The search covers 11 crystals that contain cadmium for a bulk modulus of 203.65 GPa ± 5.00 GPa. Each candidate is calculated separately with MACE-MPA-0 in MACE. The candidates and their mean nearest-neighbour distances, from earlier calculations:

| candidate | structure | mean nearest-neighbour distance (Å) |
|---|---|---|
| MgZn8CdO10 | P3m1 | 2.0110 |
| MgCdSn2O4 | Pm | 2.1066 |
| MgCdO2 | Cm | 2.0508 |
| ZnCdSiGeO6 | Pc | 1.8952 |
| CdPb6Se7 | R-3m | 3.0637 |
| VInCd2O6 | C2/m | 1.9960 |
| MnCdCoSi | P4mm | 2.4956 |
| MgZn4CdSe6 | C2 | 2.5143 |
| Mg3Cd5O8 | Pm | 2.0752 |
| Cd2Hg3Te3Se2 | Cm | 2.7620 |
| Sc2CdO4 | spinel | 2.1455 |

The choice is guided by earlier results for crystals that contain cadmium: where the mean nearest-neighbour distance is larger, the bulk modulus is mostly lower. First run: CdPb6Se7, giving 45.33 GPa. The value is too low. VInCd2O6, whose mean nearest-neighbour distance is smaller at 1.9960 Å, gives 160.47 GPa. To raise the value, ZnCdSiGeO6 (mean nearest-neighbour distance 1.8952 Å, so smaller) is tried: 205.59 GPa. This is close enough to 203.65 GPa. The crystal sought has been found after three runs.